OsSb2 (Pnnm): pressure required for a given density

At which pressure does the density of OsSb2 (Pnnm) come to 11.38 g/cm³, within 0.01 g/cm³? This is determined by calculations with PBEsol in the unnamed code. Calculations are restricted to the settings 0, 0.3, 0.7 and 1.5 GPa.

A first run at 0 GPa gives a value of 11.29 g/cm³.

The result so far is too low, and pressure raises the density. On that basis the search continues with 0.7 GPa, which returns 11.34 g/cm³.

Fitting a straight line to the last two results puts the target near 1.26 GPa. A run at 1.5 GPa, the nearest available setting, yields 11.41 g/cm³.

Outcome: no setting found. The results for the neighbouring settings 0.7 GPa and 1.5 GPa enclose the target, 11.38 g/cm³, but each lies outside the tolerance. Of the two, 1.5 GPa comes closest with 11.41 g/cm³, and interpolating linearly gives the target at roughly 1.16 GPa.